Which of the 12 crystals of space group P3m1 reaches a maximum zone-centre phonon frequency without LO shift of 338 cm⁻¹, within 20 cm⁻¹? To answer this, MACE-MPA-0 calculations in MACE are run for one candidate at a time.

Each candidate's mean atomic mass, known beforehand, appears in the table below.

| candidate | mean atomic mass (u) |
|---|---|
| Al3CoNiIr | 65 |
| MgCd2SnO4 | 54 |
| Si4GeC5 | 25 |
| HfTa2NbAl2Co6 | 87 |
| LaAl3O6 | 32 |
| CdSiCO | 42 |
| VSi2SnC2 | 42 |
| Ni6Ru2Si3Ge | 59 |
| Mg2ZnS3 | 35 |
| ZnHgS2 | 83 |
| Sc2AlGaSb4 | 84 |
| LaTiBi2O6 | 70 |

In earlier results for crystals of space group P3m1, the maximum zone-centre phonon frequency without LO shift is mostly lower where the mean atomic mass is higher. This is used to choose the next candidate. A first calculation, for MgCd2SnO4, yields a maximum zone-centre phonon frequency without LO shift of 513 cm⁻¹. Too high. Next comes Al3CoNiIr, whose mean atomic mass is higher, at 65 u, and its result is 338 cm⁻¹. Here the search stops, since this crystal meets the target within the tolerance.